At which share of Na replaced by K does the volume per atom of Na2Se (antifluorite) come to 27.5 Å³, within 0.6 Å³? I answered this with PBEsol calculations in VASP. Runs can be done at 0, 12.5, 50, 87.5 and 100 % and at no other setting.

The search began at 50 %, with a result of 31.7 Å³.

The result lies above the target, but one run says nothing about the direction, so I added a run at 12.5 %. That gave 27.3 Å³. Since this lies within the tolerance, no further runs were needed. The search took two runs in total.